**Searching crystals of space group R-3m for a target net spin moment per atom**

We search 8 crystals of space group R-3m for one with a net spin moment per atom of 0.56 μB, within 0.05 μB, and calculate each candidate in turn with rSCAN in VASP 6.6.1. A relaxation with PBEsol provides the crystal structures for these calculations.

The table below lists the density of states near the Fermi level of each candidate from earlier calculations.

| candidate | DOS within 0.2 eV of the Fermi level (states/eV per atom) |
|---|---|
| GdGa | 0.65 |
| CoRh | 1.05 |
| TaCrC2 | 0.35 |
| CoCu5 | 0.34 |
| Co3Ru | 0.96 |
| CoCu2Ag | 0.50 |
| Co3Ge2Te2 | 0.57 |
| NiCu2Ag | 0.48 |

We choose candidates using a trend from earlier results for crystals of space group R-3m: where the density of states near the Fermi level is higher, the net spin moment per atom is mostly larger. The first candidate is CoRh, and its net spin moment per atom comes out as 1.37 μB. We need a lower result, so we take GdGa, with a lower density of states near the Fermi level of 0.65 states/eV per atom. The calculation gives 3.64 μB. GdGa moves the result away from the target, which shows the limits of the density of states near the Fermi level as a guide. We need a lower result, so we take CoCu5, with a lower density of states near the Fermi level of 0.34 states/eV per atom. The calculation gives 0.34 μB. Fitting a straight line to the last two results gives about 0.36 states/eV per atom for the density of states near the Fermi level. The closest candidate left is TaCrC2 (0.35 states/eV per atom), which yields 0.55 μB. That makes this crystal the one we want, and we stop here.